### Lattice parameter a of Pb4TeSe2S (Pmmm) and the share of Pb replaced by Sn required for a given value

At what share of Pb replaced by Sn does the lattice parameter a of Pb4TeSe2S (Pmmm) reach 4.2497 Å, within 0.0030 Å? Calculations with LDA in CP2K 2026.2 are used to answer this. Results can be obtained at 0, 25, 50, 75 and 100 % and at no other setting.

The search begins at 25 %, which gives 4.2412 Å. With the value too low and only one run available, the direction is unknown, and a second run at 50 % returns 4.2247 Å. The change moved away from the target, and 0 %, in the opposite direction, is tried next, giving 4.2568 Å. Settings 0 % and 25 %, which are neighbours, give results either side of 4.2497 Å, and neither lies within the tolerance, so no setting is found. The closest result is that of 0 %, namely 4.2568 Å. A straight-line estimate puts the target at about 11 %.